The task is to find the strain along [110] under uniaxial stress that brings the mean nearest-neighbour distance of AlGaW6 (Pm-3) to 2.5595 Å, within 0.0010 Å. Each run is a PET-MAD-S 1.6 calculation in UPET. Only the settings -2.4, -1.2, 0, +1.2 and +2.4 % are open to us.

The first run, at 0 %, gives 2.5545 Å.

So far the value is too low. We know that stretching a crystal usually moves its atoms apart. The search therefore moves to +2.4 %. The result is 2.5600 Å. The target was 2.5595 Å. This result lies within the tolerance, so we stop after two runs.